The aim was to find which of 15 crystals of space group R3m that contain cobalt has a net spin moment per atom outside the frozen 4f shells of 1.132 μB to within 0.060 μB. Candidates were calculated one after another with VASP at the PBE level.

For each candidate, the volume per atom obtained in earlier calculations is summarized in the table below.

| candidate | volume per atom (Å³) |
|---|---|
| PrSmCo17 | 12.9 |
| PrErCo17 | 12.8 |
| Dy13Mg7Co4 | 25.2 |
| Sm2Fe4Co13 | 13.0 |
| NdHoMn7Co10 | 13.0 |
| PrErCo6 | 14.8 |
| PrTmFe4Co13 | 13.0 |
| HoErAl5Co | 18.6 |
| Nd2Co14Sn3 | 14.7 |
| Tb2Ga3Co14 | 13.1 |
| Ho2Mn5Co6Rh6 | 14.0 |
| Nd2Fe4Co13 | 13.2 |
| Pr2Mn4Co13 | 13.4 |
| SmTmFe4Co13 | 12.9 |
| Tb13Mg7Co4 | 25.4 |

Among crystals of space group R3m that contain cobalt, a larger volume per atom has been found in earlier results to go mostly with a smaller net spin moment per atom outside the frozen 4f shells, and the selection was guided accordingly.

For SmTmFe4Co13, the first candidate, the net spin moment per atom outside the frozen 4f shells was calculated as 1.498 μB. The value being above the target, the next candidate was PrErCo6, which has a larger volume per atom (14.8 Å³). It gave 0.862 μB. A straight line through the last two results put the target at a volume per atom of about 14.0 Å³. Of the candidates left, Ho2Mn5Co6Rh6 came nearest, at 14.0 Å³, and gave 0.759 μB. Contrary to expectation, the value obtained for Ho2Mn5Co6Rh6 lies further from the target, showing that the volume per atom alone does not govern the outcome. The search was continued. A crystal with a smaller volume per atom was required, since the result was too low. For NdHoMn7Co10, with 13.0 Å³, the calculation yielded 1.147 μB. Since this result lies within the tolerance, the search was concluded with this crystal.